**Looking through crystals of two elements for a wanted elastic constant C11**

The task is to pick out, from 8 crystals of two elements, a crystal whose elastic constant C11 is 94.62 GPa within 4.00 GPa. Candidates are run one after another with PET-MAD-S 1.6+D3(BJ) in UPET 0.3.1.

From previous calculations, the mean nearest-neighbour distance of each candidate is as follows.

```
candidate,structure,mean nearest-neighbour distance (Å)
GaP,wurtzite,2.346
GaAs,wurtzite,2.442
SrO,rock salt,2.572
Sb2S3,R-3m,2.703
ZnS,R3m,2.322
GaSb,wurtzite,2.642
GaN,wurtzite,1.940
HgS,P3_221,2.386
```

Guide for the search: among crystals of two elements, the mean nearest-neighbour distance and the elastic constant C11 have mostly moved in opposite directions in earlier results, a larger mean nearest-neighbour distance going with a lower elastic constant C11.

The first crystal calculated is Sb2S3, giving 84.15 GPa.

That is below the target. Moved to a smaller mean nearest-neighbour distance with GaSb, at 2.642 Å. Result: 97.40 GPa.

This is the crystal sought (target 94.62 GPa). Search stopped after two runs.